### Finding the thickness of a film with (100) faces that gives GeO2 (rutile) a chosen minimum direct gap

The question is which thickness of a film with (100) faces gives GeO2 (rutile) a minimum direct gap of 4.975 eV, with a tolerance of 0.030 eV. Runs with PBE0@PBE in GPAW settle it. Before these calculations, we relax the crystal structures with r2SCAN. Our calculations admit no settings other than 4.4, 6.6, 8.9 and 11.1 Å.

The search opens with a run at 8.9 Å. It yields 4.801 eV. The result lies below the target. Since a single run does not show the direction, we try 11.1 Å next and obtain 4.672 eV.

The previous step moves away from the target. We therefore run at 4.4 Å, on the opposite side, and obtain 5.275 eV. The runs at 4.4 Å and 8.9 Å lie on either side of the target, so 6.6 Å, between them, comes next. It returns 4.987 eV. The value falls within the tolerance, which concludes the search.

The table that follows records each of these runs, arranged in the order in which they took place.

<table>
<tr><th>thickness (Å)</th><th>minimum direct gap (eV)</th></tr>
<tr><td>8.9</td><td>4.801</td></tr>
<tr><td>11.1</td><td>4.672</td></tr>
<tr><td>4.4</td><td>5.275</td></tr>
<tr><td>6.6</td><td>4.987</td></tr>
</table>